Among 13 crystals that contain mercury, one with a maximum zone-centre phonon frequency without LO shift of 116 cm⁻¹ within 5 cm⁻¹ is the goal. We compute the maximum zone-centre phonon frequency without LO shift candidate by candidate with PET-OMat-S+D3(BJ) in UPET. The following table reports the mean nearest-neighbour distance of each candidate as known from earlier calculations.

```
candidate           mean nearest-neighbour distance (Å)
Hg5TeSe2S2 (R3m)                                 2.6284
HgTe (zinc blende)                               2.8377
Mg3HgSe4 (Pm)                                    2.5742
CdHgBr4 (P-4m2)                                  2.6501
Hg5Te3Se2 (C2)                                   2.7273
HgZnTe2 (P3m1)                                   2.7125
Zn2HgTe3 (P3m1)                                  2.6679
CdHgTeSe (Pmm2)                                  2.7160
CdHgSeS (P3m1)                                   2.5874
Hg2TeSe (P-4m2)                                  2.7316
ZnCdHgSe3 (P3m1)                                 2.5572
TlAgHg2Te4 (I-42m)                               2.7963
HgPb3Se4 (Pm)                                    2.8340
```

The search draws on a trend among crystals that contain mercury: in earlier results, those with a larger mean nearest-neighbour distance mostly show a lower maximum zone-centre phonon frequency without LO shift. For the first candidate, Zn2HgTe3, the calculation gives 186 cm⁻¹. Too high, so we pick a crystal with a larger mean nearest-neighbour distance. The choice is TlAgHg2Te4, at 2.7963 Å, which gives 144 cm⁻¹. The value lies above the target, and HgTe, with a larger mean nearest-neighbour distance of 2.8377 Å, comes next. The calculation yields 113 cm⁻¹. With 113 cm⁻¹, HgTe meets the target after three runs.